### Tuning the band gap of HfO2 (P4_2/nmc) by share of Hf replaced by Sn

To find the share of Hf replaced by Sn that brings the band gap of HfO2 (P4_2/nmc) to 5.18 eV (within 0.10 eV), a series of evGW0@PBEsol calculations was run in VASP. All geometries come from an earlier relaxation with r2SCAN. Runs are available only at 0, 25, 50, 75 and 100 %.

A first calculation at 75 % returns 3.34 eV. The result falls short of the target, and a single run cannot tell which way to move. At 25 %, the second run gives 5.59 eV. The target lies between the results at 25 % and 75 %, so 50 %, between the two, is next. It gives 4.89 eV. For the neighbouring settings 25 % and 50 %, the results sit on either side of 5.18 eV, but neither lies within tolerance. The search closes here without a match. Nearest is 50 % at 4.89 eV, and linear interpolation suggests about 40 %.